We look for the biaxial strain in the (100) plane that gives WMo3N4 (C2/m) a strain normal to the plane of −1.030 %, to within 0.100 %, using PBEsol in VASP 6.6.1. We can run the calculations only at -2.4, -1.2, +1.2 and +2.4 %.

At −2.4 % the calculation returns 1.520 %. The value so far is too high. Since a crystal that is stretched in a plane usually gets thinner across it, the next run moves to +1.2 %, which gives −0.669 %. Right direction, too short a step. The next run at +2.4 % gives −1.361 %. No setting meets the target. The neighbouring settings +1.2 % and +2.4 % bracket −1.030 %, yet both miss the tolerance. +2.4 % comes closest at −1.361 %, and linear interpolation puts the target near +1.8 %.

Below, every run from this note appears in the order of execution.

| strain (%) | normal strain (%) |
|---|---|
| −2.4 | 1.520 |
| 1.2 | −0.669 |
| 2.4 | −1.361 |